**Strain along [100] under uniaxial stress needed for a chosen band gap in Al2GaIn3N6 (Cm)**

For Al2GaIn3N6 (Cm), I need the strain along [100] under uniaxial stress that brings the band gap to 0.72 eV, within 0.01 eV. The runs use PBEsol in SIESTA. I can only run the calculation at -3, -2, -1 and 0 %.

The first run, at 0 %, gives 0.77 eV. I started at one end of the available settings and the value was too high. Every remaining setting lies on one side. With -2 % the value is 0.69 eV. A linear estimate gives about -1.2 %. I take -1 %, the nearest setting, and get 0.74 eV. Neither -2 % nor -1 % is within the tolerance, although the target falls between their results. Closest: -1 %, giving 0.74 eV. Linear interpolation puts 0.72 eV at about -1.4 %.